We search for the share of Ca replaced by Ba at which the lattice parameter a of CaClF (P4/nmm) reaches 3.91 Å within 0.03 Å, using PBE calculations in the unnamed plane-wave code. The available settings are limited to 0, 25, 50, 75 and 100 %.

We start at 25 % and obtain 4.07 Å. Since one run alone does not reveal the direction and the value is too high, we try 0 % next and obtain 3.91 Å. The result meets the target of 3.91 Å within the tolerance, so the search stops after two runs.